**Finding the share of Na replaced by Cs that gives NaI (rock salt) its wanted Young's modulus**

At which share of Na replaced by Cs does the Young's modulus of NaI (rock salt) reach 23.72 GPa, within 0.60 GPa? Calculations with PBEsol in VASP 6.6.1 answer this. The available runs use 0, 25, 50, 75 and 100 %, and nothing lies in between.

The first run, at 50 %, gives 13.86 GPa. The result lies below the target, and one run leaves the direction open. We therefore calculate at 75 % and find 12.42 GPa. This moves away from the target. We therefore turn to the other side and try 25 %, which yields 16.18 GPa. The last step goes the right way but not far enough, so we move on to 0 %. It gives 23.47 GPa. The search ends here, since the result matches 23.72 GPa within the tolerance.